Question: what biaxial strain in the (0001) plane gives WMoSe3S (P3m1) a density of 8.16 g/cm³, within 0.02 g/cm³? The runs below use PBE+D3(BJ) as implemented in VASP. I can run calculations only at the following settings: -2.25, -1.5, -0.75 and 0 %.

My first run is at 0 %. It gives 7.93 g/cm³.

So far the result is too low. Because stretching a crystal usually lowers its density, the next run used -0.75 %. It gives 8.03 g/cm³.

The linear estimate from the last two runs is about -1.73 %. I run the closest setting, -1.5 %, and get 8.12 g/cm³.

Right direction, but too short a step. I continue to -2.25 % and get 8.22 g/cm³.

The search ends without a match. Results for -2.25 % and -1.5 %, adjacent settings, fall on either side of 8.16 g/cm³, and both are outside the tolerance. -1.5 % comes closest at 8.12 g/cm³. Interpolating linearly between them, I estimate the target setting at about -1.80 %.